Target lattice parameter a for TiWS4 (Imma): a search over pressure

Using r2SCAN in the unnamed code, I look for the pressure at which TiWS4 (Imma) reaches a lattice parameter a of 6.3059 Å, within 0.0100 Å. The settings I can compute are limited to 0, 5, 10, 15 and 20 GPa.

Starting at 0 GPa, I get 6.6583 Å. So far the result is too high. Because pressure usually shortens the lattice parameters, the next run used 10 GPa. It gives 6.4226 Å. A linear estimate from the two latest runs gives about 15.0 GPa. The closest setting I can use is 15 GPa. It gives 6.3365 Å. The value moved the right way but stopped short, so I try 20 GPa, further along. It gives 6.2638 Å. I stop here without a hit. The target, 6.3059 Å, falls between the results for the adjacent settings 15 GPa and 20 GPa, and neither result is close enough. I record 15 GPa as the closest, with 6.3365 Å, and a linear estimate of about 17.1 GPa for the point where 6.3059 Å would be reached.